The task is to find, among 8 films with (100) faces, one with an electron affinity of 3.10 eV, give or take 0.10 eV. Candidates are calculated one by one with HSE06@PBE in GPAW. Before any of these values were calculated, the structures were relaxed using PBEsol. Earlier calculations already give the band gap of each candidate, as the table below shows.

```
candidate,crystal structure,film,band gap (eV)
SiO2(100),rutile,18.9 Å,6.671
ZnO(100),P4_2/mnm,8.3 Å,2.878
MgZnO2(100),Pmn2_1,4.9 Å,3.975
SrBrF(100),P4/nmm,6.3 Å,4.924
Al3BiAs2(100),I-4m2,10.4 Å,0.650
ZnCdO2(100),Pmn2_1,6.8 Å,2.413
Ta2O5(100),Pmmn,9.6 Å,4.195
BaHCl(100),P4/nmm,4.3 Å,4.985
```

Looking at earlier results for films with (100) faces, a larger band gap generally comes with a smaller electron affinity. This trend, limited to films with (100) faces, shapes the search.

Beginning with ZnO(100), we obtain an electron affinity of 4.28 eV.

That is too high, so the next candidate should have a larger band gap: Ta2O5(100), with 4.195 eV. It gives 3.11 eV.

With that result, the search has found its crystal, after two runs.